Finding the right biaxial strain in the (001) plane for a chosen band gap in Be2SiSnP4 (I-4)

We set out to find which biaxial strain in the (001) plane gives Be2SiSnP4 (I-4) a band gap of 0.94 eV, within 0.01 eV, by calculating with vdW-DF3-opt1 in Quantum ESPRESSO. The choice is limited, as the calculations can be carried out only at 0, +1, +2 and +3 %.

Starting at 0 %, we obtain 0.80 eV.

The search began at an extreme setting, and the result came out too low. That leaves settings on one side only. Trying +2 % next gives 0.93 eV. That lies within the tolerance, and no further runs are needed.